# Screening crystals of space group I-4 for a target transverse speed of sound

The task was to identify which of 13 crystals of space group I-4 has a transverse speed of sound of 2.72 km/s within 0.04 km/s. The transverse speed of sound was computed successively for individual candidates with LDA in GPAW 26.7.0.

The mean nearest-neighbour distance of each candidate, known from earlier calculations, is listed in the following table.

```
candidate   mean nearest-neighbour distance (Å)
LiIn2AgTe4                                 2.70
HgAl2Se4                                   2.42
ZnAl2Se4                                   2.39
BaW2PbO8                                   1.91
Al2CuAgS4                                  2.28
ZrHfGe2O8                                  1.83
Mg2SiPbP4                                  2.35
LiGa2CuTe4                                 2.56
Li2AlGaTe4                                 2.62
WMoPb2O8                                   1.89
BPSe4                                      2.07
ZnGaInSe4                                  2.44
AlInCdSe4                                  2.45
```

The choice of candidates was guided by earlier results for crystals of space group I-4, in which a larger mean nearest-neighbour distance mostly goes with a lower transverse speed of sound.

For Li2AlGaTe4, the first candidate, the calculation yields 1.71 km/s. As the result falls short of the target, we turned to a crystal with a smaller mean nearest-neighbour distance, namely Al2CuAgS4 (2.28 Å), which yields 2.77 km/s. Fitting a straight line to the last two points, the target corresponds to a mean nearest-neighbour distance near 2.30 Å. Mg2SiPbP4, at 2.35 Å, is the nearest candidate left and yields 2.73 km/s. This agrees with the target of 2.72 km/s within the tolerance, so this crystal is the one sought, identified after three runs.